Here is the question. At which pressure does the change in volume per atom of TaSbO5 (I4mm) reach −4.58 %, within 0.30 %? We answer it with SevenNet-0 calculations in SevenNet. There are runs at 1.5, 3, 4.5 and 6 GPa. Those are the only settings we can use.

The first run is at 3 GPa. It gives −2.71 %. Too high. With only one point, the direction is unclear. A second run at 1.5 GPa gives −1.37 %.

Draw a straight line through the last two runs. It hits the target at about 5.1 GPa. The nearest setting we can use is 4.5 GPa, and it gives −4.06 %. We moved toward the target but stopped short. The next run is at 6 GPa, further on. That gives −5.38 %. So no available setting meets the target of −4.58 %. The neighbours 4.5 GPa and 6 GPa bracket it. Both results miss the tolerance. The nearer one is 4.5 GPa, giving −4.06 %. A linear estimate puts the target at about 5.1 GPa.

Every run described above is in the next table. The rows follow the order of the runs.

| pressure (GPa) | change in volume (%) |
|---|---|
| 3 | −2.71 |
| 1.5 | −1.37 |
| 4.5 | −4.06 |
| 6 | −5.38 |